This section determines the biaxial strain in the (001) plane that gives Ti3Zn (Pmm2) a density of 5.350 g/cm³, within 0.009 g/cm³, from PBE calculations in VASP 6.6.1. The available settings are limited to -1.5, -0.75, 0, +0.75 and +1.5 %.

The search begins at 0 %, which gives 5.259 g/cm³. We know that stretching a crystal usually lowers its density. As the present value is too low, the search continues with −0.75 % and obtains 5.305 g/cm³. From a straight line through the two most recent runs, the target lies at roughly −1.48 %. At −1.5 %, the closest available setting, we find 5.350 g/cm³. The result meets the target of 5.350 g/cm³ within the tolerance, so the search stops after three runs.